Which strain along [0001] under uniaxial stress brings the volume per atom of SnS2 (P6_3mc) to 23.22 Å³? We accept results within 0.01 Å³. Each run is done with UPET at the PET-MAD-S 1.6+D3(BJ) level. Runs can be done at 0, +0.5, +1 and +1.5 % and nowhere else. Any answer has to come from one of these settings.

Starting point: 0 %. This gives 22.95 Å³. The search stands at a value that is too low. It is known that stretching a crystal usually gives it more volume. Following that, the next setting is +0.5 %. It gives 23.02 Å³. A straight line through the last two runs reaches the target at about +1.93 %. The nearest available setting is +1.5 %, which gives 23.22 Å³. That is close enough to 23.22 Å³. We stop after three runs.